The share of Ga replaced by Al required for Ga3In4As7 (C2) to have a formation energy of −0.240 eV/atom, within a tolerance of 0.003 eV/atom, is found through a series of PBEsol calculations in GPAW 26.7.0. Runs can be carried out at 0, 33.3, 66.7 and 100 %, and at no other setting.

A first calculation at 33.3 % yields −0.257 eV/atom. This value is too low, and a single run does not show which direction to take, so a second run is made at 0 %. It gives −0.240 eV/atom. The target of −0.240 eV/atom is thereby met within the tolerance, and the search ends after two runs.